In this example we search among 12 crystals that contain phosphorus. The goal is a density of 5.322 g/cm³, within 0.080 g/cm³. We run PBE+D3(BJ) calculations in CP2K, one candidate after another. Here are the candidates with their mean atomic mass. These values are known in advance.

```
candidate          mean atomic mass (u)
Al2AsP (Pmn2_1)                      40
BP (WC type)                         21
SnP2 (Pa-3)                          60
GaIn3Sb2P2 (Fmm2)                    90
AlPN2 (P-4m2)                        21
GaPO4 (I-4)                          27
In4SbAs2P (Cm)                       95
AlGa2P2N (P3m1)                      40
Al4In4P7N (Cm)                       50
AlInP2 (P-4m2)                       51
Al2AsP (P4/mmm)                      40
Ga2In4As3P3 (Cm)                     76
```

The mean atomic mass is a good guide here. For crystals that contain phosphorus, earlier results show that a higher mean atomic mass mostly means a higher density. We choose candidates with this in mind. We start with AlPN2. The calculation gives 3.290 g/cm³. The value lies below the target. The next candidate should have a higher mean atomic mass. GaIn3Sb2P2 has 90 u, and it gives 5.192 g/cm³. A straight line through the last two results puts the target at a mean atomic mass of about 95 u. Of the remaining candidates, In4SbAs2P comes nearest (95 u), and it gives 5.352 g/cm³. With 5.352 g/cm³, In4SbAs2P is within the tolerance. So In4SbAs2P is our result. The search needed three runs.